The net spin moment per atom of FeNi (P4/mmm) depends on the biaxial strain in the (001) plane. We look for the biaxial strain in the (001) plane that gives 1.546 μB, within 0.006 μB. For this we run PBEsol calculations in VASP. The calculations can be done only at -2.4, -1.2, 0, +1.2 and +2.4 %.

The first setting tried is 0 %. It yields 1.575 μB. The result is above the target. We do not yet know the direction. A second run at -1.2 % gives 1.547 μB. The tolerance is met. The search took two runs in total.